Using PBE in VASP, we look through 13 crystals of three elements one by one for a density of 4.285 g/cm³, within 0.200 g/cm³. The table below gives the mean atomic mass of each candidate, which is already known.

<table>
<tr><th>candidate</th><th>structure</th><th>mean atomic mass (u)</th></tr>
<tr><td>Al2GaN3</td><td>P6_3mc</td><td>27.62</td></tr>
<tr><td>Li3Ge4N</td><td>P3m1</td><td>40.67</td></tr>
<tr><td>Tb2GeO</td><td>P-3m1</td><td>101.62</td></tr>
<tr><td>LaAl5Cl</td><td>P4/mmm</td><td>44.18</td></tr>
<tr><td>Be3GeO</td><td>Pm-3m</td><td>23.13</td></tr>
<tr><td>Mg3Cd2Te5</td><td>P1</td><td>93.57</td></tr>
<tr><td>Zr3HfS8</td><td>P2/m</td><td>59.05</td></tr>
<tr><td>MgTl2Se2</td><td>P4/mmm</td><td>118.20</td></tr>
<tr><td>Zn2SnN3</td><td>R-3m</td><td>48.58</td></tr>
<tr><td>AlB3P4</td><td>P-43m</td><td>22.91</td></tr>
<tr><td>YTl4P</td><td>P6/mmm</td><td>156.23</td></tr>
<tr><td>Y2HfF</td><td>P4/nmm</td><td>93.83</td></tr>
<tr><td>Zn2BeO3</td><td>P-6m2</td><td>31.29</td></tr>
</table>

The choice is guided by earlier results for crystals of three elements, in which candidates with a higher mean atomic mass mostly have a higher density. The first candidate is Zr3HfS8, and its density comes out as 3.711 g/cm³. Since the value is too low, a crystal with a higher mean atomic mass comes next. That is Y2HfF, at 93.83 u, and it yields 6.462 g/cm³. Too high, then, so we look for a lower mean atomic mass and pick Mg3Cd2Te5 (93.57 u). The result is 4.409 g/cm³. This is the crystal in question, found after three runs.